Among 10 crystals that contain tin, the question is which has a mean nearest-neighbour distance of 2.55 Å, within 0.03 Å. To answer it, candidates are calculated in turn with MACE-MPA-0 in MACE.

The mean atomic mass of each candidate is already known and is listed in the table below.

| candidate | structure | mean atomic mass (u) |
|---|---|---|
| Mg3ZnSn2O8 | Pm | 36.0 |
| SnO2 | Pbca | 50.2 |
| SiGeSn2Se8 | Cmm2 | 80.8 |
| SnC7 | Pmm2 | 25.3 |
| NiCuAgSn | R3m | 87.2 |
| CdCu2SnO4 | P-31m | 52.8 |
| Fe9NiSn2 | Cmmm | 66.6 |
| GeSnS4 | Cmmm | 53.3 |
| CuSnO2 | Pm | 53.6 |
| Si4SnC3 | Cm | 33.4 |

Within crystals that contain tin, the mean nearest-neighbour distance has mostly been larger where the mean atomic mass is higher, according to earlier results. This rule, limited to crystals that contain tin, steers the choice of candidates.

The first candidate is CdCu2SnO4, with a mean nearest-neighbour distance of 1.94 Å. That is too low, so the next candidate has a higher mean atomic mass: NiCuAgSn, with 87.2 u. It gives 2.62 Å. Joining the last two results by a straight line, the target falls at a mean atomic mass of roughly 83.7 u. Among those left, SiGeSn2Se8 with 80.8 u is nearest, and its result is 2.54 Å. This crystal meets the target of 2.55 Å, and the search stops after three runs.